At which pressure does the mean nearest-neighbour distance of Cs2NaAuCl6 (I4/mmm) come to 2.649 Å, within 0.005 Å? Calculations with SevenNet-0 in SevenNet 0.13.0 are used to answer this. The available settings were limited to 0, 1.5, 3 and 6 GPa.

A first run is made at 6 GPa and gives 2.618 Å.
With the value too low, the choice of the next setting follows from the fact that pressure usually brings the atoms closer together. It is 3 GPa, with a result of 2.648 Å.
That run, at 3 GPa, reaches 2.648 Å and so meets the target. In total, two runs were needed.